**Finding the biaxial strain in the (0001) plane that gives InAgAu3 (P3m1) a chosen volume per atom**

The question is this. At which biaxial strain in the (0001) plane does the volume per atom of InAgAu3 (P3m1) reach 19.67 Å³, within 0.04 Å³? We answer it with calculations using LDA in SIESTA. The available settings are limited to -2, -1, 0, +1 and +2 %. Other settings cannot be computed.

At -2 %, the starting point, the value comes out as 19.04 Å³. Here the result is too low. Since stretching a crystal usually gives it more volume, we can tell where to look rather than guess. The next run uses -1 %, and it yields 19.20 Å³. A straight line through the last two runs reaches the target at about +1.9 %. The nearest available setting is +2 %, which gives 19.91 Å³. Drawing a straight line through the last two results, we expect the target near +1.0 %. We run at +1 %, the closest setting available, and obtain 19.66 Å³. That is close enough to 19.67 Å³, and we can stop here.